Adjusting biaxial strain in the (010) plane to reach a chosen density in Li2NiW2O8 (P-1)

The question addressed is which biaxial strain in the (010) plane gives Li2NiW2O8 (P-1) a density of 6.745 g/cm³ to within 0.020 g/cm³. The answer comes from a series of PET-OMat-S calculations in UPET. Calculations are limited to a fixed set of settings, namely -1, 0, +1 and +2 %.

The initial run is made at +1 % and returns 6.601 g/cm³.

The value obtained so far is too low. Because stretching a crystal usually lowers its density, the search moves to -1 %, which gives 6.778 g/cm³.

The runs at -1 % and +1 % fall on either side of the target, so 0 % is tried between them, giving 6.691 g/cm³.

Between -1 % and 0 %, two neighbouring settings, the result crosses the target of 6.745 g/cm³, although neither run lands within the tolerance. The workflow reports -1 % as the closest, with 6.778 g/cm³, and notes that interpolating linearly between the two results gives about -0.6 %.

Each run mentioned above appears in the table below, listed in the order of execution.

```
strain (%)  density (g/cm³)
1                     6.601
-1                    6.778
0                     6.691
```